The question is at which biaxial strain in the (11-20) plane the density of LiO (P6_3/mmc) reaches 2.35 g/cm³, within 0.01 g/cm³. Calculations with PBEsol in the unnamed plane-wave code answer it. Runs can be carried out at -1, 0, +1 and +2 % and at no other settings.

We begin with a run at 0 %. This gives 2.38 g/cm³. At this point the value is too high. The relevant fact is that stretching a crystal usually lowers its density. This points to +1 % as the next setting. The run gives 2.35 g/cm³. This value is close enough to 2.35 g/cm³. The search ends after two runs.